## Setting the transverse strain of AlGaIn4P6 (Cm) through control of strain along [100] under uniaxial stress

For AlGaIn4P6 (Cm), the strain along [100] under uniaxial stress is sought at which the transverse strain comes to -0.77 %, with a tolerance of 0.10 %. Each run uses PBEsol as implemented in Quantum ESPRESSO. The available runs are restricted to the settings -3, -1.5, +1.5 and +3 %.

At +3 %, the first run yields -0.98 %. The last value was too low. Because a crystal that is stretched in one direction usually shrinks across it, the search continued at -1.5 %, where the value is 0.52 %. Because the target falls between the results for -1.5 % and +3 %, the calculation is repeated at +1.5 %, between them, giving -0.50 %. No setting meets the tolerance. The target of -0.77 % lies between the results for the neighbouring settings +1.5 % and +3 %, but neither is close enough. The nearer of the two is +3 %, with -0.98 %. Linear interpolation between the two results reaches the target at about +2.3 %.